Calculations with rigid-ion Morse in LAMMPS were used to determine at which biaxial strain in the (0001) plane the density of AlCuO2 (P6_3/mmc) came to 5.29 g/cm³, within 0.02 g/cm³. Only the settings -1.2, 0, +1.2 and +2.4 % were available for the runs.

The first run, at 0 %, gave 5.17 g/cm³. The result up to this point had been too low. As stretching a crystal usually lowers its density, -1.2 % lay on the side that should correct this, and it gave 5.29 g/cm³. The search was therefore finished, having reached 5.29 g/cm³ within the tolerance.